The question was at which pressure the minimum optical phonon frequency of ZrGeO4 (I4_1/a) reaches 173.11 cm⁻¹, within 0.30 cm⁻¹. It was answered by calculations with rigid-ion Morse in LAMMPS 22 Jul 2025. The answer has to be looked for among 0, 5, 10 and 15 GPa, since runs are possible at these settings only.

A first run was made at 0 GPa and gave 165.94 cm⁻¹. Since the first run already used an extreme setting and its value came out too low, the search could only continue in one direction. The next run was made at 5 GPa, which gave 169.91 cm⁻¹.

A straight line through the last two runs reaches the target at about 9.0 GPa. The nearest available setting, 10 GPa, was run next and gave 172.43 cm⁻¹. This moved toward the target but not far enough, and the next run was made further on, at 15 GPa. It gave 174.10 cm⁻¹. Neither 10 GPa nor 15 GPa gives a result within the tolerance, although the target of 173.11 cm⁻¹ lies between their results and no available setting lies between them. The closest value, 172.43 cm⁻¹, was obtained with 10 GPa. The target would be reached at about 12.0 GPa on a straight line between the two.